Among 15 films with (101) faces, I'm looking for one whose ionisation energy comes to 2.808 eV, within 0.100 eV. Method: PBEsol in GPAW, one candidate per run. For each candidate, the mean nearest-neighbour distance from earlier calculations is as follows.

```
candidate         crystal structure                     film  mean nearest-neighbour distance (Å)
KInTe2(101)                  I4/mcm                    8.3 Å                                2.926
BaZn2As2(101)                     –  12 Å, As at the surface                                2.661
SrNi2As2(101)                I4/mmm                    3.8 Å                                2.405
Bi2TeO2(101)                 I4/mmm                   11.4 Å                                2.401
ZnGa2S4(101)                  I-42m                   18.6 Å                                2.276
InTe(101)                    I4/mcm                    8.1 Å                                2.864
ZnGa2TeS3(101)                    –   9 Å, Te at the surface                                2.313
RbK2In3Te6(101)                   –    8 Å, K at the surface                                2.936
InTlSe2(101)                 I4/mcm                    5.2 Å                                2.751
Ca4SiGe(101)                 P4/mmm                   16.4 Å                                3.074
Bi2SeO2(101)                 I4/mmm                    3.7 Å                                2.272
SrCaF4(101)                  P4/mmm                   12.9 Å                                2.380
Cs2RbIn3Te6(101)                  –   8 Å, Cs at the surface                                2.959
SiO2(101)                    rutile                    4.5 Å                                1.615
BaZn2AsP(101)                     –    8 Å, P at the surface                                2.573
```

Past results on films with (101) faces point one way. A larger mean nearest-neighbour distance usually comes with a lower ionisation energy, and that helps decide what to try.

InTe(101) goes first and comes out at 4.250 eV. Too high. Going to a larger mean nearest-neighbour distance, I picked Ca4SiGe(101) (3.074 Å), which gives 2.853 eV. So this crystal is the one, and no further candidates need checking.